Among 10 crystals that contain barium, we seek one whose minimum direct gap equals 0.68 eV within 0.10 eV. The minimum direct gap is computed with PBEsol in VASP, for a single candidate per run. The following table gives, for each candidate, the mean nearest-neighbour distance as found in earlier calculations.

```json
[
  {"candidate": "Ba2SrTi3O9", "structure": "Cmm2", "mean nearest-neighbour distance (Å)": 2.08},
  {"candidate": "BaLi4Se2I2", "structure": "P4/mmm", "mean nearest-neighbour distance (Å)": 2.73},
  {"candidate": "BaHf2SnO6", "structure": "Pmm2", "mean nearest-neighbour distance (Å)": 2.15},
  {"candidate": "Ba2CeZrO6", "structure": "P4/mmm", "mean nearest-neighbour distance (Å)": 2.30},
  {"candidate": "Ba3HfTi2O9", "structure": "P-3m1", "mean nearest-neighbour distance (Å)": 2.16},
  {"candidate": "K5Ba2Sb3", "structure": "I4/mmm", "mean nearest-neighbour distance (Å)": 3.58},
  {"candidate": "BaLi3GaTe4", "structure": "P-43m", "mean nearest-neighbour distance (Å)": 2.80},
  {"candidate": "BaPCl", "structure": "Cc", "mean nearest-neighbour distance (Å)": 2.54},
  {"candidate": "BaZrAl2O6", "structure": "P2_1/c", "mean nearest-neighbour distance (Å)": 1.87},
  {"candidate": "BaTaSbO6", "structure": "F-43m", "mean nearest-neighbour distance (Å)": 2.07}
]
```

Earlier results for crystals that contain barium show that those with a larger mean nearest-neighbour distance mostly have a smaller minimum direct gap. This guides the choice of the next candidate. For BaTaSbO6, the first candidate, the minimum direct gap is 2.58 eV. Since we are above the target, we move to a larger mean nearest-neighbour distance. BaLi3GaTe4, at 2.80 Å, gives 1.25 eV. We are above the target and go to a larger mean nearest-neighbour distance: the calculation for K5Ba2Sb3, with a mean nearest-neighbour distance of 3.58 Å, yields 0.58 eV. That meets the target of 0.68 eV, so the search stops with this crystal.